The question is which of 8 sheets that contain molybdenum has an ionisation energy of 5.54 eV, within 0.04 eV. I calculated the ionisation energy with r2SCAN in the unnamed plane-wave code, one candidate at a time.

Earlier calculations give the following mean nearest-neighbour distance for the candidates:

| candidate | mean nearest-neighbour distance (Å) |
|---|---|
| MoSe2 | 2.5309 |
| Ti2W2MoS10 | 2.4010 |
| WMoS4 | 2.4043 |
| MoS2 | 2.4059 |
| WMoSe4 | 2.5412 |
| MoTe4Br | 2.7567 |
| MoTe2 | 2.7257 |
| MoTeSe | 2.6099 |

What helps here is that, in earlier results for sheets that contain molybdenum, a larger mean nearest-neighbour distance has mostly come with a lower ionisation energy. So the mean nearest-neighbour distance can guide which one to check.

1. I started with MoTeSe, which gives 5.20 eV.
2. The value falls short, so the search moves to a smaller mean nearest-neighbour distance. MoSe2, with 2.5309 Å, comes out at 5.57 eV.

This crystal fits 5.54 eV, which means the search is over after two runs.